# Going through crystals of the WC type to match an elastic constant C33

We're looking through 9 crystals of the WC type for an elastic constant C33 of 821.9 GPa, with a tolerance of 20.0 GPa. The elastic constant C33 of each candidate is calculated with PBE in Quantum ESPRESSO 7.5 as we go. The table below lists the formation energy of each candidate, known from earlier calculations.

| candidate | formation energy (eV/atom) |
|---|---|
| TaN | −1.1549 |
| MoN | −0.3352 |
| WN | −0.0811 |
| NbAs | −0.6751 |
| VN | −1.1893 |
| NbP | −1.0296 |
| TiAl | −0.2557 |
| NbC | −0.1967 |
| NbN | −1.1667 |

Going by earlier results for crystals of the WC type, those whose formation energy is higher mostly have an elastic constant C33 that is lower. That steers the next pick.

Our first calculation is for MoN, which comes to 731.7 GPa. Below the target. Next is NbAs, whose formation energy is lower at −0.6751 eV/atom, giving 327.8 GPa. That didn't go as expected. With NbAs we landed further from the target, so clearly the formation energy isn't all that matters. Since we are below the target, the next candidate should have a lower formation energy. We choose VN, whose formation energy is −1.1893 eV/atom, and get 896.2 GPa. A linear estimate from the last two results suggests a formation energy of roughly −1.1221 eV/atom. The nearest remaining candidate is TaN, with −1.1549 eV/atom, and it gives 809.8 GPa. This is the crystal that meets 821.9 GPa, and we stop.